At which biaxial strain in the (0001) plane does the minimum optical phonon frequency of Sb (R-3m) reach 89.2 cm⁻¹, within 1.0 cm⁻¹? We answer this with PBE calculations in VASP 6.6.1. The available runs cover -1, 0, +1 and +2 % and no other settings.

At 0 %, the first calculation yields 104.5 cm⁻¹.
This is too high, and one run does not show which way to move, so the second run goes to +1 %. It gives 97.9 cm⁻¹.
From a linear estimate on the last two points, the target lies at about +2.3 %. The run at the nearest setting, +2 %, gives 89.9 cm⁻¹.
With the result inside the tolerance around the target of 89.2 cm⁻¹, the search finishes after three runs.